Our search covers 12 films with (110) faces. The target is an electron affinity of 2.6 eV with a tolerance of 0.1 eV. Each step is one calculation with r2SCAN in GPAW. Before we begin, it helps to see what is known. Earlier calculations give the following band gaps for the candidates.

| candidate | crystal structure | film | band gap (eV) |
|---|---|---|---|
| Sr2SeS(110) | P4/mmm | 9.3 Å | 2.9 |
| NbN(110) | I4_1md | 6.1 Å | 0.3 |
| GeSnSe2(110) | Cmc2_1 | 4.2 Å | 1.4 |
| C(110) | diamond | 5.0 Å, H-capped | 2.8 |
| LiI(110) | rock salt | 10.6 Å | 4.2 |
| SrC2(110) | I4/mmm | 8.7 Å | 2.1 |
| Si3Ge(110) | Cmcm | 6.3 Å, H-capped | 1.6 |
| ZnS(110) | zinc blende | 5.7 Å | 2.8 |
| AlGa2As3(110) | Cmc2_1 | 11.8 Å | 1.6 |
| SnSeS(110) | Imma | 5.3 Å | 1.3 |
| BeSiAs2(110) | I-42d | 15.1 Å | 0.7 |
| AlSb(110) | zinc blende | 13.1 Å | 1.0 |

For films with (110) faces, earlier results suggest a pattern. Where the band gap is larger, the electron affinity is mostly smaller. We let this guide the search. The search opens with C(110), whose electron affinity turns out to be 0.8 eV. That is too low, so next we pick a crystal with a smaller band gap: SnSeS(110), at 1.3 eV. It gives 4.7 eV. Following the straight line through the last two results leads to a band gap near 2.1 eV. The best match left is SrC2(110), at 2.1 eV. Its value is 2.7 eV. This crystal meets the target of 2.6 eV. The search took three runs.